## Tuning the maximum zone-centre phonon frequency without LO shift of AlInO3 (P6_3/mmc) through the strain along [0001] under uniaxial stress

To find the strain along [0001] under uniaxial stress at which AlInO3 (P6_3/mmc) attains a maximum zone-centre phonon frequency without LO shift of 740 cm⁻¹, within 2 cm⁻¹, we performed a series of PBEsol calculations with the unnamed plane-wave code. Since runs are possible only at -1, -0.5, 0, +0.5 and +1 %, the answer is restricted to these values.

Starting at +0.5 %, we obtain 749 cm⁻¹. The value is above the target, but a single point cannot reveal which way to move, so a further calculation at 0 % was performed. It gives 758 cm⁻¹. A straight line through the last two results reaches the target at about +1.00 %. The nearest available setting is +1 %, which gives 740 cm⁻¹. The result is thus within the tolerance, and the search concluded after three runs in total.